The task is to find, among 9 crystals of space group R3m that contain tellurium, the one with a Grüneisen parameter of 0.82 within 0.06. Calculations with PBEsol in VASP treat the candidates one by one. Each candidate already has a calculated shear modulus from earlier work, listed here:

| candidate | shear modulus (GPa) |
|---|---|
| Cd2TeSe | 14.5 |
| SnTe | 30.7 |
| Zn2TeSe | 25.7 |
| CdPbTeSe | 21.8 |
| HgZnTe2 | 17.6 |
| SnPbTeSe | 29.6 |
| MgPbTeSe | 26.3 |
| GePbTeSe | 27.8 |
| MgCdTe2 | 12.8 |

For crystals of space group R3m that contain tellurium, earlier results link a higher shear modulus to a larger Grüneisen parameter in most cases. The choice of the next candidate follows this trend.

Starting with CdPbTeSe, the search obtains 2.21. Since the value lies above the target, the search picks MgCdTe2, whose shear modulus of 12.8 GPa is lower. It gives 0.47. The last two results, joined by a straight line, point to a shear modulus of about 14.6 GPa. Cd2TeSe (14.5 GPa) lies nearest and gives 0.58. A linear estimate from the last two results places the target near a shear modulus of 18.2 GPa. The closest candidate left is HgZnTe2, at 17.6 GPa, which yields 0.79. This matches the target of 0.82, and the search ends after four runs.